## Selecting from crystals of space group R-3 by mean nearest-neighbour distance

This brief records a search among 12 crystals of space group R-3 for a mean nearest-neighbour distance of 2.4207 Å (tolerance 0.0200 Å). Each candidate is calculated in turn with VASP at the r2SCAN+rVV10 level.

Each candidate is listed below together with its known mean atomic mass.

| candidate | mean atomic mass (u) |
|---|---|
| TiCl3 | 38.55 |
| NaMo6Se8 | 82.03 |
| ZrSn3O8 | 47.95 |
| CrSiSe3 | 63.40 |
| CrSiTe3 | 92.58 |
| AsI3 | 113.91 |
| MgAsSe3 | 67.23 |
| CrSiS3 | 35.25 |
| NiPSe3 | 65.32 |
| PbPTe3 | 124.19 |
| Sn2O3 | 57.08 |
| CrBr3 | 72.93 |

Previous calculations on crystals of space group R-3 show that a larger mean nearest-neighbour distance is mostly found together with a higher mean atomic mass. The next candidate is chosen with this in mind. The first candidate is NiPSe3, with a mean nearest-neighbour distance of 2.2695 Å. Since the value falls short of the target, the next candidate has a higher mean atomic mass. This is NaMo6Se8 (82.03 u), which yields 2.5540 Å. A straight line through the last two results puts the target at a mean atomic mass of about 74.20 u. Of the remaining candidates, CrBr3 comes closest (72.93 u), and it gives 2.5031 Å. Since the value exceeds the target, the next candidate has a lower mean atomic mass. This is MgAsSe3 (67.23 u), which yields 2.4025 Å. With this result inside the tolerance, the crystal is identified and the search stops.